At which strain along [001] under uniaxial stress does the transverse strain of AlAs (zinc blende) reach 0.296 %, within 0.050 %? Calculations with PET-OMAD-S in UPET 0.3.1 answer this. The calculations can be done at -1.6, -0.8, +0.8 and +1.6 % only.

At -1.6 %, the first run yields 0.552 %. The value so far is too high. It is known that a crystal that is stretched in one direction usually shrinks across it. The next run therefore used +0.8 % and gave -0.269 %.

The last two runs define a straight line. It meets the target near -0.85 %. The nearest setting we can use is -0.8 %, which gives 0.275 %. With 0.275 % at -0.8 %, the target is met. This took three runs.

The table below lists all runs in the order they were made.

| strain (%) | transverse strain (%) |
|---|---|
| -1.6 | 0.552 |
| 0.8 | -0.269 |
| -0.8 | 0.275 |